### Searching tin-doped crystals that contain oxygen for a wanted substitution energy

Take 12 tin-doped crystals that contain oxygen. We look for a substitution energy of 1.3 eV, with a tolerance of 0.2 eV. We calculate one crystal after another with PBEsol in VASP.

From earlier calculations, we already know the change in volume per atom of each candidate. Here they are.

| candidate | crystal structure | defect | change in volume (%) |
|---|---|---|---|
| MgZnO2 | Pm | Sn-doped, cell of 24 atoms | 4.1 |
| AlInO3 | R32 | Sn-doped, cell of 40 atoms | 0.8 |
| Zn2SiO4 | I-42d | Sn-doped, cell of 28 atoms | 4.2 |
| AlGaIn2O6 | P-6m2 | Sn-doped, cell of 30 atoms | 1.2 |
| LiTi2InO6 | R3 | Sn-doped, cell of 40 atoms | 0.2 |
| MgZn5O6 | Cm | Sn-doped, cell of 36 atoms | 2.4 |
| MgAlInO4 | R3m | Sn-doped, cell of 28 atoms | 4.8 |
| BiFeO3 | R3c | Sn-doped, cell of 30 atoms | −0.8 |
| AlGaAg2O4 | P-3m1 | Sn-doped, cell of 32 atoms | 3.7 |
| MnGeO3 | R-3 | Sn-doped, cell of 40 atoms | 1.9 |
| BaAl2Si2O8 | P-3 | Sn-doped, cell of 39 atoms | 2.9 |
| Al2SiO5 | Pnnm | Sn-doped, cell of 32 atoms | 4.8 |

Among tin-doped crystals that contain oxygen, earlier results link the two properties. A larger change in volume per atom mostly comes with a higher substitution energy. That guides the next choice. Take Sn-doped MgZnO2 first. It gives 3.9 eV. Too high. We move to Sn-doped MnGeO3, whose change in volume per atom is smaller at 1.9 %. That gives 0.5 eV. A linear estimate from the last two points says the change in volume per atom should be about 2.4 %. The closest remaining candidate is Sn-doped MgZn5O6, with 2.4 %. Its result is 1.3 eV. That is close enough to the target. This crystal is the one, and it took three runs to find.